### How to set the strain along [1-100] under uniaxial stress so that Y5Sb3 (P6_3/mcm) reaches a chosen volume per atom

We want the strain along [1-100] under uniaxial stress at which Y5Sb3 (P6_3/mcm) has a volume per atom of 26.71 Å³, give or take 0.02 Å³. The runs below use PBEsol in VASP. The choice is limited to -1, 0, +1 and +2 %, so any answer has to be one of those.

At 0 % the result is 26.59 Å³. At this point the result is too low. The physics helps here: stretching a crystal usually gives it more volume. So +1 % is the sensible next step, and it returns 26.71 Å³. The result is within the tolerance around the target, which ends the search after two runs.